Crystals that contain zinc: which one has the wanted band gap

We look for a band gap of 2.25 eV, within 0.08 eV, among 9 crystals that contain zinc. One crystal is calculated at a time. The method is r2SCAN, and the program is GPAW 26.7.0. Before these calculations, all structures had been relaxed with PBEsol.

The table below gives the known mean atomic mass of every candidate.

| candidate | mean atomic mass (u) |
|---|---|
| Zn4SeS3 (Pm) | 54.6 |
| Zn3BeSeS3 (P3m1) | 47.5 |
| MgZn5Te6 (Pmm2) | 93.1 |
| Zn2HgTe2Se (P3m1) | 110.9 |
| MgZn2TeS2 (P3m1) | 57.8 |
| ZnCd2Se3 (I-4m2) | 87.9 |
| MgZnSe2 (R3m) | 61.9 |
| Zn3BeTe4 (P3m1) | 89.4 |
| Mg3ZnO4 (Pm-3m) | 25.3 |

The choice of candidate relies on earlier results for crystals that contain zinc. In those results, the band gap is mostly smaller where the mean atomic mass is higher.

Candidate one is Zn2HgTe2Se. Its calculated band gap is 0.26 eV.

This is too low. So a crystal with a lower mean atomic mass is next: Zn4SeS3, with 54.6 u. It gives 2.46 eV.

The last two results, joined by a straight line, suggest a mean atomic mass of about 60.0 u. MgZnSe2 is nearest among those left, at 61.9 u. It gives 2.27 eV.

The search is complete after three runs. This crystal meets the target.